Using PBEsol in Quantum ESPRESSO, we look for the share of La replaced by Y at which the transverse speed of sound of La (fcc) equals 1.93 km/s to within 0.01 km/s. Keep in mind that calculations are available only at 25, 50, 75 and 100 %, so the answer has to be one of these settings.

The first run, at 25 %, gives 1.80 km/s. A value that is too low at an extreme setting leaves only one direction open. Accordingly, 75 % was examined next, and it gave 1.92 km/s. The target is met within the tolerance, and the search is complete.